At which biaxial strain in the (110) plane does the volume per atom of K2TaNbO6 (P4/mmm) reach 12.87 Å³, within 0.01 Å³? I answer this question with calculations using PET-MAD-S 1.6 in UPET 0.3.1. Calculations are available only at the following settings: -0.5, 0, +0.5 and +1 %.

The run at 0 %, with which I began, gives 12.79 Å³.

The search has so far produced a value that is too low. As stretching a crystal usually gives it more volume, the setting to try next is +0.5 %. Its result is 12.87 Å³.

The result falls within the tolerance, and two runs were enough to reach it.